# Locating a chosen density within crystals of space group R-3 that contain oxygen

To find which of 12 crystals of space group R-3 that contain oxygen has a density of 6.44 g/cm³ within 0.10 g/cm³, I calculated the candidates one by one with PET-OMat-S in UPET 0.3.1.

For all candidates, the mean atomic mass is known beforehand. The values are listed below.

```
candidate  mean atomic mass (u)
LiMnPO4                      22
MoTe3O12                     42
FeNiC2O6                     23
Mn3TeO6                      39
MnGeO3                       35
W3MoO12                      52
VAlO3                        25
CdGeO3                       47
BaSnB2O6                     37
AlNiO3                       27
La2CrAlO6                    45
IrMo3O8                      51
```

I picked the next candidate using a trend seen in earlier results for crystals of space group R-3 that contain oxygen, where those with a higher mean atomic mass mostly also have a higher density.

1. The density of LiMnPO4, the first candidate, is 3.03 g/cm³.
2. To raise the result, I turned to IrMo3O8, which has a higher mean atomic mass of 51 u. Its result is 7.83 g/cm³.
3. Linearly, the last two results suggest a mean atomic mass of roughly 43 u. The nearest remaining candidate, MoTe3O12 (42 u), gives 5.49 g/cm³.
4. The value is below the target. Moving to a higher mean atomic mass, I calculated CdGeO3, whose mean atomic mass is 47 u, and found 6.52 g/cm³.

For CdGeO3, I obtain 6.52 g/cm³, which satisfies the target after four runs.